The aim is to find the strain along [001] under uniaxial stress at which Bi2SeO2 (I4/mmm) has a density of 9.75 g/cm³, within 0.01 g/cm³. Method: PBEsol in Quantum ESPRESSO 7.5. Calculations can be done at -2.4, -1.6, -0.8 and 0 % and at no other setting.

Starting at 0 % gives 9.62 g/cm³. The value so far is too low. Since stretching a crystal usually lowers its density, the next setting is -1.6 %. It gives 9.71 g/cm³. The last two results, joined by a straight line, hit the target at about -2.31 %. A run at -2.4 %, the nearest setting, gives 9.75 g/cm³. This meets the target of 9.75 g/cm³ within the tolerance, and the search ends after three runs.